A change in volume per atom of 3.86 %, within 0.10 %, is the target of this search among 9 point defects in crystals that contain titanium. For each candidate, the change in volume per atom is obtained from a separate PBE+D3(BJ) calculation in VASP.

Below, each candidate is listed with its distance to the site's neighbours from earlier calculations.

| candidate | crystal structure | defect | mean distance to neighbours (Å) |
|---|---|---|---|
| ZrTiSe4 | P2/m | 6.25% Bi, −1.5% biaxial strain in the (100) plane | 3.004 |
| Ti2TeSe2S | P-3m1 | 8.33% P | 2.382 |
| Ti3Te4Se2 | P3m1 | S-doped, cell of 36 atoms | 2.404 |
| TiSnSe2S2 | P3m1 | 25% P | 2.655 |
| TiWTe2S2 | P-6m2 | 12.5% Cl | 2.420 |
| HfTiTe4 | P-3m1 | Bi-doped, cell of 24 atoms | 3.019 |
| TiMoSe4 | P-6m2 | 6.25% As | 2.544 |
| TiSn2Se5S | Cm | Sb-doped, cell of 27 atoms | 2.721 |
| TiPtTe2Se2 | Pm | Br-doped, cell of 24 atoms | 2.798 |

Earlier results for point defects in crystals that contain titanium show that those with a larger distance to the site's neighbours mostly have a larger change in volume per atom. This is used to guide the choice of candidates. As the first candidate, TiSnSe2S2 with 25% P is calculated, and its change in volume per atom comes out as -2.39 %. A larger distance to the site's neighbours is sought in the next candidate because the last result lies below the target. This leads to Bi-doped HfTiTe4, with 3.019 Å, which gives 3.83 %. With this result inside the tolerance, the crystal is identified as the one sought, after two runs.